Using PBEsol in VASP, we calculated the bulk modulus of one candidate at a time, looking among 15 crystals that contain scandium for a value of 208 GPa within 6 GPa.

The mean nearest-neighbour distance of each candidate was already known from earlier calculations and is listed below.

| candidate | structure | mean nearest-neighbour distance (Å) |
|---|---|---|
| KMgScN2 | P-4m2 | 2.30 |
| ScInN2 | Pmma | 2.13 |
| ScZrN2 | P4/mmm | 2.25 |
| ScAlP2 | P3m1 | 2.41 |
| ScZn2Al3O8 | R-3m | 1.94 |
| Y2Sc3N5 | I4/mmm | 2.26 |
| Sc3AlN | Pm-3m | 2.37 |
| YScIn2N4 | C2/m | 2.29 |
| ScCu2Si2 | I4/mmm | 2.42 |
| MgScGaO4 | R3m | 1.97 |
| Sc4GaN5 | C2/m | 2.20 |
| YSc2In2N5 | Immm | 2.28 |
| YScIn2N4 | P2/m | 2.30 |
| Sc2GaN3 | P-3m1 | 2.19 |
| Sc4InN5 | I4/mmm | 2.22 |

Among crystals that contain scandium, earlier results showed that the bulk modulus was mostly lower where the mean nearest-neighbour distance was larger. The search followed this trend.

Starting with Y2Sc3N5, we found a bulk modulus of 189 GPa. Since the value was below the target, the search moved to a smaller mean nearest-neighbour distance with Sc4InN5, at 2.22 Å, which gave 205 GPa. The result was within the tolerance of the target, which identified this crystal as the one sought.